Target: surface energy of 1.3 J/m², tolerance 0.1 J/m², among 13 films that contain phosphorus. Surface energy is computed per candidate, using PBE in Quantum ESPRESSO. For each candidate, mean nearest-neighbour distance is already known from earlier calculations:

\begin{tabular}{lrrr}
\hline
candidate & crystal structure & film & mean nearest-neighbour distance (Å) \\
\hline
AlIn4As2P3(11-20) & R3m & 6.3 Å & 2.520 \\
Al5As4P(11-20) & R3m & 8.0 Å & 2.426 \\
AlGa4P5(100) & I-4m2 & 5.8 Å & 2.360 \\
Ga3SbAsP(11-20) & P3m1 & 4.1 Å & 2.420 \\
Nb2AsP(010) & Pc & 4.8 Å & 2.534 \\
MoP2(010) & Cmc2\_1 & 5.6 Å & 2.294 \\
AlGaInP3(010) & Cm & 6.0 Å & 2.390 \\
B3PN2(010) & Cm & 8.0 Å & 1.483 \\
Ga2AsP(11-20) & P3m1 & 7.9 Å & 2.378 \\
In3SbP2(100) & I-4m2 & 4.4 Å & 2.566 \\
In2SbP(11-20) & P3m1 & 4.4 Å & 2.594 \\
BaGaCuP2(100) & I-4m2 & 7.9 Å & 2.519 \\
Al2InP3(100) & Cmc2\_1 & 12.0 Å & 2.384 \\
\hline
\end{tabular}

Among films that contain phosphorus, earlier results link a larger mean nearest-neighbour distance to a lower surface energy in most cases. The search uses this to pick the next candidate.

1. First candidate: Ga3SbAsP(11-20). Surface energy: 0.4 J/m².
2. This lies below the target. A crystal with a smaller mean nearest-neighbour distance is tried next: B3PN2(010), at 1.483 Å. The result is 1.5 J/m².
3. This is too high, so a crystal with a larger mean nearest-neighbour distance comes next: MoP2(010), whose mean nearest-neighbour distance is 2.294 Å. It gives 1.3 J/m².

That matches the target of 1.3 J/m², so this crystal is the answer. Search closed after three runs.